Locating a wanted formation energy among crystals of space group Cmcm

For 11 crystals of space group Cmcm I look for a formation energy of -3.7137 eV/atom, allowing 0.1000 eV/atom. The formation energy is calculated in VASP 6.6.1 with r2SCAN, one candidate after another.

The mean nearest-neighbour distance of each candidate is known from earlier calculations and is listed below.

```json
[
  {"candidate": "Ca4BiAsO", "mean nearest-neighbour distance (Å)": 2.6592},
  {"candidate": "TiCu2", "mean nearest-neighbour distance (Å)": 2.5637},
  {"candidate": "LaMg2", "mean nearest-neighbour distance (Å)": 3.3192},
  {"candidate": "TiGe2", "mean nearest-neighbour distance (Å)": 2.6032},
  {"candidate": "YBi2", "mean nearest-neighbour distance (Å)": 3.2419},
  {"candidate": "NaCuO2", "mean nearest-neighbour distance (Å)": 1.9474},
  {"candidate": "La3TaO7", "mean nearest-neighbour distance (Å)": 2.1607},
  {"candidate": "MgHf2O5", "mean nearest-neighbour distance (Å)": 2.0083},
  {"candidate": "CsLuCdS3", "mean nearest-neighbour distance (Å)": 2.7085},
  {"candidate": "CsAg2Br3", "mean nearest-neighbour distance (Å)": 2.8684},
  {"candidate": "GaIn3Te4", "mean nearest-neighbour distance (Å)": 2.8530}
]
```

The choice is guided by a trend seen earlier for crystals of space group Cmcm. Where the mean nearest-neighbour distance is larger, the formation energy is mostly higher as well.

For YBi2, the first candidate, the result is -0.6258 eV/atom. The value exceeds the target. Next comes La3TaO7, with a smaller mean nearest-neighbour distance of 2.1607 Å, and it gives -3.7066 eV/atom. The search is complete after two runs, since this is the crystal sought.